**Using strain along [001] under uniaxial stress to steer Y4Sc3InN8 (P2/m) toward a chosen mean nearest-neighbour distance**

Target: a mean nearest-neighbour distance of 2.3264 Å for Y4Sc3InN8 (P2/m), with a tolerance of 0.0009 Å. The setting to vary is the strain along [001] under uniaxial stress, and the calculations use PET-MAD-S 1.6 in UPET 0.3.1. The settings available for the runs are -2, -1, 0, +1 and +2 %, and no others.

Run one is at 0 %. It gives 2.3220 Å. The current value is too low. From physics, stretching a crystal usually moves its atoms apart. That points us to +2 %, and the run gives 2.3311 Å. From the last two runs, a linear estimate points to +1.0 %. Rounding to the nearest available setting, we run at +1 % and obtain 2.3267 Å. The result matches the target within the tolerance, so we stop here.